Matching a target formation energy within a set of crystals that contain silver

Out of 10 crystals that contain silver, which one has a formation energy of -2.731 eV/atom, to within 0.060 eV/atom? I calculated the candidates one by one with PBE+U in VASP. As a guide, the mean atomic mass of all candidates is listed here.

\begin{tabular}{lrr}
\hline
candidate & structure & mean atomic mass (u) \\
\hline
Ba3VAgO6 & R-3c & 60.62 \\
SrFeAgF6 & P-31c & 40.59 \\
CoAg2SnO4 & Pc & 57.17 \\
V3CoAg4O8 & C2/m & 48.20 \\
MnAgF5 & Immm & 36.83 \\
MgFeAgF6 & P321 & 33.56 \\
KNiAgO2 & Cccm & 47.53 \\
ScNiAg2F7 & Imma & 41.12 \\
Mn2Ag3PdO6 & C2/m & 52.99 \\
Mn3AgO4 & R-3c & 42.09 \\
\hline
\end{tabular}

For crystals that contain silver, earlier results show that those with a higher mean atomic mass mostly have a higher formation energy. That helps decide which candidate to try next.

I started with Mn2Ag3PdO6, whose formation energy comes out as -1.163 eV/atom. This is too high. Going to a lower mean atomic mass leads to MgFeAgF6, at 33.56 u, which gives -2.698 eV/atom. That is within tolerance, so this crystal is the answer to the search.